Using r2SCAN in the unnamed code, we calculate the density of states near the Fermi level of 11 crystals that contain titanium one by one until a value of 0.94 states/eV per atom, within 0.03 states/eV per atom, is found.

For each candidate, the volume per atom is already known from earlier calculations, and we list it below.

```
candidate          volume per atom (Å³)
TiAl (CsCl type)                   16.0
ZrTiTaSi6 (P2)                     15.0
TiTa3C4 (I4/mmm)                   10.9
TiGaNi (P-62m)                     13.6
Ti2RuMoN2 (Imm2)                   11.6
TiIrSi (P-62m)                     14.4
TiWGe (R3m)                        16.0
Ti2Nb (Cmcm)                       17.6
TiCo2Ge (Heusler)                  12.2
Ti3Pt (Pm-3n)                      15.8
Ti3In3Ir2 (P-62m)                  17.7
```

For crystals that contain titanium, earlier results indicate that the density of states near the Fermi level is mostly higher where the volume per atom is larger. The choice of candidates follows this trend.

For TiGaNi, the first candidate, the calculation yields 0.51 states/eV per atom. To raise the value, the next candidate is TiAl, with a larger volume per atom, namely 16.0 Å³. Its result is 0.95 states/eV per atom. This crystal therefore meets the target of 0.94 states/eV per atom within the tolerance, and the search ends after two runs.